The question addressed here is at which shear strain between [1-100] and [11-20] the Fermi velocity of ZrMoN2 (P-6m2) equals 2.590 ×10⁵ m/s to within 0.004 ×10⁵ m/s. Calculations with PBEsol in VASP are used to answer it. The available runs are restricted to the settings 0, +1.5, +3 and +4.5 %.

The initial run is made at 0 % and gives 2.584 ×10⁵ m/s. Because the initial run was made at the extreme setting and its value was too low, the search could continue in one direction only. At +1.5 % the value is 2.593 ×10⁵ m/s. This lies within the tolerance, and the search is complete after two runs. The setting for exactly 2.590 ×10⁵ m/s, interpolated between the runs, is about +1.00 %.